## Tuning the density of HfSiSn2O8 (Cmmm) by biaxial strain in the (001) plane

Search over biaxial strain in the (001) plane for HfSiSn2O8 (Cmmm). Target density: 7.115 g/cm³ within 0.020 g/cm³. Each run is a MACE-MPA-0 calculation in MACE. Calculations can be done for -1.5, 0, +1.5 and +3 % and for no other settings.

Starting point: 0 %. Result: 6.959 g/cm³. The result is too low. From physics, stretching a crystal usually lowers its density. That points to -1.5 % as the next setting. -1.5 % gives 7.103 g/cm³. This lies within the tolerance. The search ends.